One at a time, 12 crystals of four elements are examined with SevenNet-0+D3(BJ) in SevenNet to find a crystal whose maximum zone-centre phonon frequency without LO shift comes to 304.8 cm⁻¹, within 20.0 cm⁻¹.

Each candidate's volume per atom is known from earlier work of this kind and is shown in the following table.

```
candidate           volume per atom (Å³)
W2Mo2TeSe7 (P3m1)                  20.71
Ba3ZrPb2O9 (P-3m1)                 15.83
Y2ScAlO6 (C2/m)                    11.37
NaBiAsBr (R3m)                     27.86
Ga7InSe7S (P3m1)                   25.01
Mg2ZnCdS4 (P3m1)                   22.26
Ca2NbBiO6 (Amm2)                   21.32
ZrTiSe2S2 (P3m1)                   20.95
Al2GaInO6 (P-6m2)                  10.99
Mg4ZnHgO6 (P-3m1)                  10.25
Ba2TaAsO6 (Fm-3m)                  14.43
PtSnSe2S2 (C2/m)                   21.97
```

The choice of candidates is guided by a trend seen in earlier results for crystals of four elements, in which a larger volume per atom is mostly accompanied by a lower maximum zone-centre phonon frequency without LO shift.

1. The first candidate is ZrTiSe2S2, whose maximum zone-centre phonon frequency without LO shift comes out as 338.2 cm⁻¹.
2. Too high, then. Moving to a larger volume per atom leads to PtSnSe2S2 (21.97 Å³), for which the calculation returns 296.5 cm⁻¹.

This is the crystal the search was meant to find, and it took two runs to reach it.